# Elastic constant C44 among crystals that contain gallium

We look among 10 crystals that contain gallium for one with an elastic constant C44 of 46 GPa, within 4 GPa. Each candidate is calculated separately with MACE-MPA-0 in MACE 0.3.16. The volume per atom of every candidate is already known from previous calculations. The values are collected here:

```
candidate            volume per atom (Å³)
AlGa5Sb3As3 (P3m1)                 26.626
Cr6AlGa (Pm-3)                     12.274
CrGaO3 (R3c)                       10.155
Al2GaIn3Sb6 (P-4m2)                32.825
GaInBi2O6 (P-6m2)                  14.728
AlGaB2As4 (P-42m)                  18.544
Sc5GaN6 (P-3m1)                    11.169
GaFe3Co4 (P4/mmm)                  11.765
Al4Ga3As7 (R3m)                    23.479
Mn3GaFe3Si (R3m)                   11.721
```

Previous results for crystals that contain gallium indicate that the elastic constant C44 is mostly lower when the volume per atom is larger. That helps us choose among the candidates. For GaInBi2O6, the first crystal we calculate, the elastic constant C44 is 70 GPa. The value exceeds the target, so AlGaB2As4, with a larger volume per atom of 18.544 Å³, comes next and gives 48 GPa. The search ends here, since this is the crystal we wanted.